Finding the strain along [11-20] under uniaxial stress that gives YScIn2N4 (R-3m) a chosen minimum direct gap

At which strain along [11-20] under uniaxial stress does the minimum direct gap of YScIn2N4 (R-3m) reach 2.21 eV, within 0.01 eV? This is answered by calculations with r2SCAN in the unnamed plane-wave code. The possible settings for a run are limited to -4.5, -3, -1.5 and 0 %, so the answer has to be found among these values.

The first run, at -1.5 %, gives 2.36 eV. Since the result is too high and the direction of change is not yet known, a second setting, -3 %, is tested. It gives 2.31 eV. The change was in the right sense but too small. A run further along, at -4.5 %, returns 2.20 eV. With this the target of 2.21 eV is met within the tolerance, and the search is complete. An exact value of 2.21 eV would, by interpolation, lie at about -4.36 %.